To see where the volume per atom of MnCoB4 (Pmm2) comes to 7.914 Å³ within 0.020 Å³, I varied the biaxial strain in the (001) plane and calculated each case with PBEsol in VASP 6.6.1. The settings available to me are -1.2, 0, +1.2 and +2.4 %, and nothing in between.

My first run, at 0 %, gave 7.600 Å³. The last result was too low, and since stretching a crystal usually gives it more volume, +2.4 % was the sensible next setting. That run gave 7.913 Å³. Close enough to the target, so I stopped here.